Out of 11 crystals that contain magnesium, which one comes to a band gap of 0.88 eV, within 0.10 eV? We check the candidates one after another with PBE+D3(BJ) in CP2K.

To guide the search, the mean atomic mass of each candidate is listed below:

```
candidate    structure  mean atomic mass (u)
NaMgHI2           P2/m                    60
MgPb5Te3Se3       P3m1                   140
MgZn3Cd3Se7        R3m                    79
MgAl2           I4/mmm                    26
Mg2Zn3O5         I-4m2                    32
MgZnH4O4          C2/m                    16
Mg2GeSnO4           Pm                    38
MgCd4O5            R3m                    55
MgSnO2          P2_1/m                    44
LaMg         CsCl type                    82
MgO           P6_3/mmc                    20
```

Past results for crystals that contain magnesium point the way, since a higher mean atomic mass in these crystals has mostly come with a smaller band gap.

First up is LaMg, and its band gap is 0.00 eV.

That falls short of the target, which points to a lower mean atomic mass. The choice is NaMgHI2, with a mean atomic mass of 60 u, and it comes out at 2.01 eV.

A linear estimate from the last two results points to a mean atomic mass near 72 u. Of those still untested, MgZn3Cd3Se7 is closest at 79 u, and it comes out at 0.81 eV.

So this is the crystal we set out to find, and it took three runs to get there.